## A search among crystals of space group P-3m1 for a target mean nearest-neighbour distance

Among 12 crystals of space group P-3m1, one with a mean nearest-neighbour distance of 3.1730 Å within 0.0300 Å is sought. Candidates are calculated one after the other with PET-OMat-S using UPET 0.3.1.

Each candidate is listed below together with its mean atomic mass, which is already known.

| candidate | mean atomic mass (u) |
|---|---|
| Zr3HfN4 | 63.5 |
| Ti5VC4 | 33.8 |
| Ta2WC3 | 97.0 |
| NiCuSn2 | 89.9 |
| Ti3Mo3C2N4 | 42.6 |
| HfTiNbN3 | 60.2 |
| NbMnSb2 | 97.8 |
| ZrNbN2 | 53.0 |
| Mn3Zn2Co6Sb | 64.2 |
| Y2PTe2S | 82.7 |
| Lu2YCd3 | 129.3 |
| Al3CoRu2 | 57.0 |

Earlier results for crystals of space group P-3m1 show that those with a higher mean atomic mass mostly also have a larger mean nearest-neighbour distance. This tendency guides the choice of candidates here.

For Ta2WC3, the first crystal considered, the mean nearest-neighbour distance comes out as 2.2157 Å. The result is below the target, which points to a crystal with a higher mean atomic mass. For Lu2YCd3, with a mean atomic mass of 129.3 u, the value obtained is 3.1736 Å. The deviation from the target lies within the tolerance. This crystal is accordingly the one sought, found after two runs.